The task is to find, among 12 crystals of space group R-3m, one with an elastic constant C13 within 5.0 GPa of 23.1 GPa. Each candidate requires a separate MACE-MPA-0 calculation in MACE 0.3.16. The volume per atom of each candidate is known from earlier calculations and is listed below.

| candidate | volume per atom (Å³) |
|---|---|
| Zr2V3Ni | 16.067 |
| Zn2TeSe | 21.479 |
| CdPb6Se7 | 29.143 |
| Y3Ga2N5 | 12.814 |
| Al2FeCo4W | 12.118 |
| Zr3CrN4 | 11.286 |
| Co3Pd2 | 13.010 |
| Fe3Ru3S8 | 15.753 |
| K4TeSe | 42.462 |
| AlCo2Rh | 12.515 |
| ZnPb3Te4 | 32.244 |
| Al4NiRhMo2 | 13.833 |

Earlier results for crystals of space group R-3m show that those with a larger volume per atom mostly have a lower elastic constant C13. This guides the choice of the next candidate. Starting with Zn2TeSe, the calculated elastic constant C13 is 40.4 GPa. Too high. Next: CdPb6Se7, with a larger volume per atom (29.143 Å³). Result: 35.3 GPa. Since the value lies above the target, ZnPb3Te4 is chosen for its larger volume per atom of 32.244 Å³. It yields 32.3 GPa. A straight line through the last two results puts the target at a volume per atom of about 41.754 Å³. Of the crystals left, K4TeSe comes nearest, with 42.462 Å³, and gives 8.3 GPa. The search ends without a result. From the results so far and the rule that guided the search, the wanted crystal should have a volume per atom between 32.244 Å³ and 42.462 Å³. No untried candidate lies in this range. The closest result is that of ZnPb3Te4, 32.3 GPa.